In this part we want to find the biaxial strain in the (001) plane at which the density of Al4FeHgSe8 (F-43m) reaches 5.404 g/cm³, within 0.004 g/cm³. To answer this we ran calculations with PBEsol in VASP. Only the settings 0, +0.75, +1.5 and +2.25 % were possible for the runs.

At +2.25 %, the result is 5.353 g/cm³.

Our current value is too low. From physics we expect that stretching a crystal usually lowers its density. Following that, we chose +0.75 %, and it gave 5.405 g/cm³.

We stopped here, since this result is within the tolerance. In total the search took two runs.

To hit 5.404 g/cm³ exactly, interpolation between the runs suggests a setting of about +0.779 %.